## Crystals with the cubic perovskite structure screened for a wanted longitudinal speed of sound

Among 13 crystals with the cubic perovskite structure, we looked for a longitudinal speed of sound of 4.074 km/s, within 0.100 km/s. The longitudinal speed of sound was computed with PET-OMAD-S in UPET 0.3.1 for one candidate at a time. The known mean atomic mass of every candidate is listed below.

| candidate | mean atomic mass (u) |
|---|---|
| CsPbBr3 | 116.0 |
| BaTaO3 | 73.3 |
| SrTiO3 | 36.7 |
| NaZnF3 | 29.1 |
| CaWO3 | 54.4 |
| RbMgF3 | 33.4 |
| RbHgBr3 | 105.2 |
| KHgCl3 | 69.2 |
| PbZrO3 | 69.3 |
| SrHfO3 | 62.8 |
| SnPbO3 | 74.8 |
| BaPbO3 | 78.5 |
| LaGaSe3 | 89.1 |

Among crystals with the cubic perovskite structure, a higher mean atomic mass mostly goes with a lower longitudinal speed of sound, according to earlier results. This trend guided the search. For BaTaO3, the first candidate, the longitudinal speed of sound is 5.957 km/s. To lower the result, we chose RbHgBr3, whose mean atomic mass is higher (105.2 u). This gives 2.748 km/s. A linear estimate places the target near a mean atomic mass of 92.0 u. The closest remaining candidate is LaGaSe3, with 89.1 u, which gives 4.100 km/s. Its value matches 4.074 km/s within the tolerance, so this crystal is the one we looked for.